We look for a minimum direct gap of 3.08 eV, within 0.10 eV, among 16 crystals of space group Cm. Each candidate is calculated separately. The method is PBEsol, the program CP2K. For each candidate, earlier calculations provide the volume per atom. The following table collects them.

| candidate | volume per atom (Å³) |
|---|---|
| LuIn3O6 | 13.353 |
| Al2Ga2InAs5 | 24.386 |
| ScGa3O6 | 10.691 |
| ZrHfGe2O8 | 12.581 |
| KPTeH2O3 | 16.409 |
| Zn2Cd2SeS3 | 23.109 |
| Ta3VN4O4 | 12.819 |
| Pt2Sn2SeS7 | 22.749 |
| Al4GaInN6 | 11.525 |
| SbAsTe2S | 27.726 |
| LaY2Sc3O9 | 12.762 |
| ZrSn2Pb3O9 | 14.429 |
| Al2InSbAs2 | 27.157 |
| ZrSi3O8 | 10.486 |
| Cd2PbTe2Se | 35.233 |
| ZnCdHg2S4 | 23.848 |

We choose the next candidate with a rule from earlier results. For crystals of space group Cm, the minimum direct gap is mostly smaller when the volume per atom is larger. We start with ZrSi3O8. The result is 4.20 eV. The result is too high. A crystal with a larger volume per atom should help. We choose KPTeH2O3, at 16.409 Å³, and get 2.84 eV. The straight line through the last two results reaches the target at a volume per atom of about 15.364 Å³, and ZrSn2Pb3O9 (14.429 Å³) is closest among those left. It gives 2.74 eV. Against the rule of thumb, ZrSn2Pb3O9 takes us away from the target. The volume per atom is not the only factor. The search continues. Since the value is below the target, a candidate with a smaller volume per atom follows: ZrHfGe2O8, at 12.581 Å³. Result: 3.03 eV. This is the crystal we want. It took four runs to find it.